We want to find, among 12 crystals that contain sulfur, a crystal whose band gap is 1.8 eV, allowing 0.1 eV. The band gap is calculated for one candidate after another with PBE0@PBE in GPAW 26.7.0. Before these calculations, the structures had been relaxed with a different method, PBEsol.

The following table shows the mean atomic mass, which is known for every candidate.

| candidate | mean atomic mass (u) |
|---|---|
| Ge2TeS (Cm) | 76 |
| Cd4Se3S (Pm) | 90 |
| Li3AlGa2S5O (Cm) | 30 |
| Zn5CdSe2S4 (Cm) | 60 |
| MgZn4S5 (I-4) | 45 |
| ZnCd2S3 (Cmc2_1) | 64 |
| MgHgS2 (P-4m2) | 72 |
| Ga2TeS2 (I4_1md) | 66 |
| LiGaS2 (Pmn2_1) | 35 |
| RuS2 (Pa-3) | 55 |
| Cd8Te3Se4S (R3m) | 102 |
| Rb8GeSnS8 (F-43m) | 63 |

In earlier results for crystals that contain sulfur, the mean atomic mass and the band gap mostly move in opposite directions: a higher mean atomic mass tends to come with a smaller band gap. This informs which candidate we take.

The search begins with RuS2, whose band gap turns out to be 2.1 eV. Too high. The next candidate, Rb8GeSnS8, has a higher mean atomic mass of 63 u and gives 3.9 eV. Rb8GeSnS8 did not behave as the rule of thumb predicts, since its result moved away from the target. So the mean atomic mass is not everything, and we continue. Since the value is too high, we pick a candidate with a higher mean atomic mass. That is Cd8Te3Se4S, at 102 u, which yields 1.8 eV. The search is complete after three runs, since this crystal meets the requirement.